Which of 14 crystals of space group C2 reaches a minimum direct gap of 2.821 eV, within 0.200 eV? To answer this, I computed the minimum direct gap of one candidate at a time with LAK in VASP. I took the crystal structures from earlier relaxations performed with PBE.

For all candidates the mean atomic mass is available beforehand. I list it in the following table.

| candidate | mean atomic mass (u) |
|---|---|
| Sn3Pb2C5 | 83.1 |
| LaB3O6 | 26.7 |
| SnO2 | 50.2 |
| B3BiO6 | 33.7 |
| Si3Ge3N8 | 29.6 |
| Ag6TeSI2 | 106.1 |
| Cu4SiCO6 | 32.5 |
| LuInSi2O7 | 41.6 |
| Zr3Hf3Ti2O16 | 48.4 |
| SiGe3S8 | 41.9 |
| Ge3Pb2C5 | 69.2 |
| LuScSi2O7 | 35.3 |
| Si3Pb2C5 | 55.9 |
| MgSi2SnO7 | 28.3 |

Earlier results for crystals of space group C2 show that those with a higher mean atomic mass mostly have a smaller minimum direct gap. I used this trend to guide the choice of candidates.

The first candidate was Si3Pb2C5, for which I obtained a minimum direct gap of 2.516 eV. With the result too low, I selected SnO2, which has a lower mean atomic mass of 50.2 u. It yielded 2.833 eV. The crystal thus meets the criterion, and the search was complete after two runs.